The question is at which biaxial strain in the (11-20) plane the mean nearest-neighbour distance of NbN (WC type) reaches 2.220 Å, within 0.001 Å. I answered it with PBE calculations in VASP 6.6.1. Any run would have to use one of -0.75, 0, +0.75 and +1.5 %.

At 0 %, the first result is 2.235 Å.

Right now the value is too high. Since stretching a crystal usually moves its atoms apart, I moved to −0.75 %. The value there is 2.220 Å.

That result meets the target within the tolerance. No further runs are needed.